**The formation energy across crystals of space group P4mm and the crystal closest to a target**

Out of 10 crystals of space group P4mm, we want the one with a formation energy of -0.442 eV/atom, within 0.100 eV/atom. Candidates are calculated in turn with PBEsol, using VASP.

For each candidate, the mean nearest-neighbour distance is already known from earlier calculations, as listed here.

| candidate | mean nearest-neighbour distance (Å) |
|---|---|
| Mg2HfTiO6 | 1.9203 |
| CsRbICl | 3.3842 |
| HfTi2NbN4 | 2.1047 |
| Mn2Fe2Co3Pt7 | 2.6392 |
| Ta3Mo3N4 | 2.1572 |
| AlNiCuAg | 2.5036 |
| Ba2TiSnO6 | 2.1356 |
| CoPd3Si2Ge2 | 2.4599 |
| CoNiBi2O6 | 1.9682 |
| TiTaAlRu | 2.6866 |

The choice follows a trend seen for crystals of space group P4mm. Earlier results show that a larger mean nearest-neighbour distance mostly comes with a higher formation energy. Starting with Ta3Mo3N4, we get -0.901 eV/atom. Too low. We move to a larger mean nearest-neighbour distance and take CoPd3Si2Ge2, with 2.4599 Å, which gives -0.432 eV/atom. That matches the target -0.442 eV/atom within the tolerance, so this is the crystal we wanted.